To find which of 8 crystals of the CsCl type came to an elastic constant C44 of 57.44 GPa, within 4.00 GPa, candidates were calculated singly in VASP 6.6.1 with r2SCAN+rVV10.

The volume per atom of each candidate, known from earlier calculations, was as follows.

| candidate | volume per atom (Å³) |
|---|---|
| RbAu | 33.0 |
| TiRu | 14.4 |
| AlRh | 13.2 |
| MnRh | 13.7 |
| AlIr | 13.4 |
| MgAg | 17.7 |
| FeCo | 11.3 |
| AlCo | 11.2 |

Among crystals of the CsCl type, a larger volume per atom had mostly gone with a lower elastic constant C44 in earlier results. The choice was guided by this.

For the first candidate, FeCo, the result was 148.04 GPa.

To bring the value down, MgAg was calculated next, its volume per atom being 17.7 Å³ and thus larger. The result was 57.17 GPa.

The crystal therefore met the requirement, and the search stopped here.